## Searching crystals of space group R3m for one with a wanted maximum zone-centre phonon frequency without LO shift

You wanted to know which of the 12 crystals of space group R3m has a maximum zone-centre phonon frequency without LO shift of 561.34 cm⁻¹, within 10.00 cm⁻¹. Since the maximum zone-centre phonon frequency without LO shift has to be calculated for one candidate at a time, I ran them one after another with PET-OMat-S in UPET 0.3.1. Each candidate's mean nearest-neighbour distance was already available from earlier calculations, and the table below lists them.

\begin{tabular}{lr}
\hline
candidate & mean nearest-neighbour distance (Å) \\
\hline
VAlC2 & 1.91 \\
CoPt2IrSi8 & 2.40 \\
InAuTeSe & 2.73 \\
LaCrFeO4 & 2.06 \\
Zn3Cd2SeS4 & 2.42 \\
Sc2Ni2SnS & 2.48 \\
Ga3InBSb5 & 2.59 \\
SiGe2Pb & 2.51 \\
Al3In2Sb4P & 2.64 \\
TiMoN & 2.09 \\
Al2Ga3Bi2Sb3 & 2.71 \\
Cd2TeS & 2.65 \\
\hline
\end{tabular}

The choice was guided by earlier results for crystals of space group R3m, where those with a larger mean nearest-neighbour distance mostly have a lower maximum zone-centre phonon frequency without LO shift.

My first choice was CoPt2IrSi8, and its maximum zone-centre phonon frequency without LO shift turned out to be 382.93 cm⁻¹.

Being too low, the result pointed to a crystal with a smaller mean nearest-neighbour distance. That was LaCrFeO4, at 2.06 Å, with a result of 611.63 cm⁻¹.

The last two results, joined by a straight line, point to a mean nearest-neighbour distance of about 2.13 Å. Among the remaining crystals TiMoN is closest, with 2.09 Å, and it gave 563.08 cm⁻¹.

That matches 561.34 cm⁻¹, so this crystal is the one the search was after.